Sought here is the strain along [0001] under uniaxial stress that gives Mg6ZnO7 (R-3m) a mean nearest-neighbour distance of 2.1186 Å within 0.0007 Å. The values come from PBE in VASP 6.6.1. Sampling is restricted to -1.6, -0.8, 0, +0.8 and +1.6 %, with nothing in between.

First run: 0 %, giving 2.1252 Å. The value so far is too high. Since stretching a crystal usually moves its atoms apart, the next run moves to −1.6 %, which gives 2.1182 Å. This falls within the tolerance, so the search for 2.1186 Å ends with two runs.